Calculations with VASP, using PBEsol, are employed to determine the pressure at which the mean nearest-neighbour distance of Lu2Ti2O7 (Fd-3m) equals 2.0052 Å to within 0.0010 Å. Calculations are, however, available only at 0, 2, 4 and 8 GPa, so the answer must be drawn from these settings alone.

At 8 GPa, the calculation yields 1.9832 Å.

Because pressure usually brings the atoms closer together, a value that is too low indicates which side of the range to explore. The next run, at 4 GPa, yields 1.9931 Å.

A straight line through the last two runs reaches the target at about -0.9 GPa. The nearest available setting is 0 GPa, which gives 2.0046 Å.

The search ends at 0 GPa, which gives 2.0046 Å and thus meets the target of 2.0052 Å. It required three runs.